### Among single layers that contain tellurium: a crystal with a specified electron affinity

Target: an electron affinity of 3.743 eV, within 0.030 eV, among 8 single layers that contain tellurium. Each candidate is calculated in turn using PBEsol in the unnamed code. For each candidate, the band gap from earlier calculations is as follows.

```json
[
  {"candidate": "WMo3Te8", "band gap (eV)": 1.18},
  {"candidate": "Sb2Te3", "band gap (eV)": 0.68},
  {"candidate": "WTe2", "band gap (eV)": 1.21},
  {"candidate": "Ga2Sb4Te9", "band gap (eV)": 0.15},
  {"candidate": "BiSbTe3", "band gap (eV)": 0.73},
  {"candidate": "Sn3BiSb5Te12", "band gap (eV)": 0.58},
  {"candidate": "Ga6Te4SeS", "band gap (eV)": 1.62},
  {"candidate": "InTe", "band gap (eV)": 1.62}
]
```

In single layers that contain tellurium, as earlier results show, a smaller electron affinity mostly accompanies a larger band gap. The search uses this as a guide.

The first candidate is WTe2, with an electron affinity of 3.539 eV.

As the value is below the target, BiSbTe3 is chosen next for its smaller band gap of 0.73 eV. It yields 4.414 eV.

The straight line through the two latest results meets the target at a band gap near 1.10 eV. The next candidate, WMo3Te8 (1.18 eV), returns 3.707 eV.

Search closed without a match. On the results so far and the rule guiding the search, the wanted crystal should have a band gap between 0.73 eV and 1.18 eV, but none of the untried candidates falls within that range. The nearest result was that of WMo3Te8, at 3.707 eV.